Pressure as a handle on the shortest interatomic distance of Al2Cu (Fm-3m)

Task: find the pressure at which the shortest interatomic distance of Al2Cu (Fm-3m) reaches 2.459 Å, within 0.004 Å. Each trial is a PBEsol calculation in the unnamed code. The settings that can be run are -2, -1, 0, 0.3, 0.7, 1.5, 3, 5, 7.5 and 10 GPa, and nothing in between.

We start at 0 GPa and obtain 2.480 Å.
So far the result is too high, and it is known that pressure usually brings the atoms closer together. The search therefore continues with 1.5 GPa and obtains 2.468 Å.
The last two runs, joined by a straight line, point to about 2.62 GPa. At 3 GPa, the nearest setting available, the result is 2.457 Å.
This result lies within the tolerance, and the search ends here.